### Screening of crystals of three elements for Young's modulus

The objective is to find, among 12 crystals of three elements, a crystal whose Young's modulus is 105.05 GPa within 8.00 GPa. Each candidate is calculated separately with PET-OMat-S in UPET 0.3.1.

The following table summarises the volume per atom of the candidates, taken from earlier calculations.

```
candidate  structure  volume per atom (Å³)
NbCo4W         P-6m2                 12.36
CoNi2Cu2        R-3m                 11.15
TiNbCu3         I4mm                 14.23
LuFePt          Imma                 16.77
NiBiP         Pca2_1                 18.52
Co3Ni2W2        I4mm                 12.41
Nb2W3Mo3        R-3m                 16.47
Ga2Cu2Pt         R3m                 14.42
TaV3O8          Cmmm                 10.89
Mn2ReSn      Heusler                 14.03
Cu2AgSn      Heusler                 16.12
Zr3VN4          Cmmm                 11.42
```

Within crystals of three elements, earlier results show a lower Young's modulus for most of those with a larger volume per atom. This serves as a guide in choosing among the candidates.

1. The initial candidate is CoNi2Cu2, which gives 194.84 GPa.
2. Since the result exceeds the target, the next candidate should have a larger volume per atom. This is Mn2ReSn (14.03 Å³), which gives 113.74 GPa.
3. A straight line through the last two results puts the target at a volume per atom of about 14.34 Å³. Of the remaining candidates, Ga2Cu2Pt comes nearest (14.42 Å³), and it gives 70.04 GPa.
4. Since the result falls short of the target, the next candidate should have a smaller volume per atom. This is TiNbCu3 (14.23 Å³), which gives 105.70 GPa.

This crystal meets the target of 105.05 GPa within the tolerance and is the one sought.